# Setting the density of Ga5InN6 (Cm) by adjusting the strain along [001] under uniaxial stress

This section determines the strain along [001] under uniaxial stress for which Ga5InN6 (Cm) attains a density of 6.199 g/cm³, to within 0.006 g/cm³, using r2SCAN calculations in VASP. For this question, the available settings are 0, +1, +2 and +3 %. Runs at any setting in between cannot be made.

At +3 %, the first run gives a value of 6.161 g/cm³.

Stretching a crystal usually lowers its density, as is known from physics. With the current value too low, this fixes the side on which the next setting lies, and +1 % was therefore run. Its result was 6.236 g/cm³.

Drawing a straight line through the last two runs places the target near +2.0 %. The closest setting that can be used is +2 %, and there the result is 6.199 g/cm³.

This is close enough to the target to end the search, which took three runs in total.